## Finding the share of Pb replaced by Sn that gives LaPb3 (Cu3Au type) a target transverse speed of sound

Task: find the share of Pb replaced by Sn at which the transverse speed of sound of LaPb3 (Cu3Au type) reaches 1.335 km/s, within 0.030 km/s. Each run calculates the transverse speed of sound with PET-OMat-S in UPET 0.3.1. Each run must use one of the following settings: 0, 33.3, 66.7 and 100 %.

At 100 %, the first calculation gives 2.033 km/s. The first run used an end of the available range and gave a value above the target. Only settings on one side remain, so 33.3 % is run next. It gives 1.398 km/s. The last step moved toward the target without reaching it. At 0 %, further on, the result is 1.320 km/s. With this result inside the tolerance, the search for 1.335 km/s is complete.